Calculations with rSCAN in VASP were used to determine at which pressure the change in volume per atom of NbN (WC type) comes to -0.891 %, within 0.100 %. Runs are available at 3, 6, 9 and 12 GPa and at no other settings, which means the setting in question can only be one of these.

The search begins at 12 GPa, where the result is -3.319 %. The first run sat at one end of the available settings, and its value came out too low. That left settings on one side only, so the search moved to 9 GPa, which gave -2.543 %. Drawing a straight line through the two most recent points puts the target at roughly 2.6 GPa, and the run at 3 GPa, the nearest available setting, yields -0.887 %. This lies within the tolerance, so the search ends here after three runs.